Calculations with PBEsol in VASP were run one candidate at a time to find which of 10 crystals that contain yttrium gives a mean nearest-neighbour distance of 1.722 Å within 0.030 Å.

The mean atomic mass was known for each candidate in advance:

| candidate | structure | mean atomic mass (u) |
|---|---|---|
| YGaO3 | I4/mcm | 41 |
| LaYO3 | P-3m1 | 55 |
| LuYN2 | P4/mmm | 73 |
| Y2Al3In3N8 | R-3m | 45 |
| YHfCu2Si4 | P4mm | 63 |
| Y2Al3B3N8 | Pm | 25 |
| Y2MoGeS8 | I-4m2 | 50 |
| LuY3Si6N8O6 | Cm | 34 |
| YCdAg2 | Heusler | 104 |
| LuYAl2O6 | Fm-3m | 41 |

Earlier results for crystals that contain yttrium showed that those with a higher mean atomic mass mostly had a larger mean nearest-neighbour distance. This trend was used to choose the next candidate. A first calculation for YGaO3 returned 2.014 Å. The value was above the target. Y2Al3B3N8 followed, with a lower mean atomic mass of 25 u, and yielded 1.740 Å. This crystal matched the requirement, and the search ended after two runs.